Finding a suitable bulk modulus among crystals of space group P2/m

We ask which of 11 crystals of space group P2/m has a bulk modulus of 64.0 GPa, within 10.0 GPa. The bulk modulus is calculated with PET-OMat-S in UPET 0.3.1, one candidate at a time.

Earlier calculations give the mean nearest-neighbour distance of each candidate, as listed in the following table.

```
candidate	mean nearest-neighbour distance (Å)
Ta8NbWC10	2.227
Fe2NiPt	2.598
LiNiSe2S2	2.299
Fe3Co3Ni2	2.491
SrZrZn4Sb4	2.803
Au3PdSn4	2.801
In2NiAu	2.699
Pb6Te2SeS3	3.076
ZrW2Mo	2.772
HfTiNbWN4	2.188
Nb7MoN8	2.180
```

Earlier results for crystals of space group P2/m show that those with a larger mean nearest-neighbour distance mostly have a lower bulk modulus. This trend guides the choice among the candidates.

For Ta8NbWC10, the first candidate, the calculated bulk modulus is 323.4 GPa. Being above the target, this result leads us to SrZrZn4Sb4, which has a larger mean nearest-neighbour distance of 2.803 Å. The calculation returns 49.8 GPa. A linear estimate from the last two results suggests a mean nearest-neighbour distance near 2.773 Å. The closest remaining candidate is ZrW2Mo, with 2.772 Å, which yields 211.9 GPa. This is too high, so a crystal with a larger mean nearest-neighbour distance is chosen next: Au3PdSn4, with a mean nearest-neighbour distance of 2.801 Å. It gives 71.0 GPa. The search thus ends with this crystal, which matches the target of 64.0 GPa within the tolerance. In total it took four runs.